Progress on finding a wanted formation energy among crystals that contain cobalt

Our aim is a crystal with a formation energy of -0.38 eV/atom, within 0.04 eV/atom, among 11 crystals that contain cobalt. We calculate candidates one after the other with LDA in VASP.

The candidates and their mean nearest-neighbour distances, known from earlier calculations, appear in the table.

| candidate | structure | mean nearest-neighbour distance (Å) |
|---|---|---|
| YCoTeSe | P3m1 | 2.5739 |
| CoAs | NiAs type | 2.3596 |
| YCoO3 | R-3c | 1.9420 |
| Mg2Co3Ni3C2 | P4mm | 1.9989 |
| Fe3CoPt8 | P2/m | 2.6248 |
| Fe3CoB2 | Fmm2 | 2.0853 |
| CoAu6Si | P4/mmm | 2.7727 |
| Al4CoNi3Si4 | Cm | 2.3175 |
| CoCuAgIr | P3m1 | 2.5663 |
| CoNi2Ru | C2/m | 2.4600 |
| MnFeCo3Pt3 | Pmmm | 2.5225 |

For crystals that contain cobalt, earlier results show that the formation energy mostly rises with the mean nearest-neighbour distance, with a larger mean nearest-neighbour distance giving a higher formation energy. This steers the search.

The search begins with CoNi2Ru. Its formation energy is 0.11 eV/atom. The last value lies above the target, so the next candidate needs a smaller mean nearest-neighbour distance. We choose Al4CoNi3Si4 (2.3175 Å), which gives -0.55 eV/atom. The linear estimate through the last two points is a mean nearest-neighbour distance of 2.3542 Å. The nearest candidate still open is CoAs, with 2.3596 Å. The result is -0.39 eV/atom. The result identifies this crystal as the one sought, which completes the search.